## Finding the biaxial strain in the (0001) plane that gives WMoSe4 (P-6m2) the wanted maximum zone-centre phonon frequency without LO shift

We want to find the biaxial strain in the (0001) plane that brings the maximum zone-centre phonon frequency without LO shift of WMoSe4 (P-6m2) to 347.2 cm⁻¹, within 0.9 cm⁻¹. The maximum zone-centre phonon frequency without LO shift is calculated with PET-OMat-S+D3(BJ), using UPET. Only the settings 0, +1.5, +3 and +4.5 % can be used for the calculations.

A first run at +3 % gives 336.7 cm⁻¹. That is below the target, but one point does not tell which way to go. A run at 0 % gives 347.3 cm⁻¹. This is within the tolerance, so the search ends here after two runs. If one interpolates between the runs, the 347.2 cm⁻¹ mark would be hit at roughly +0.03 %.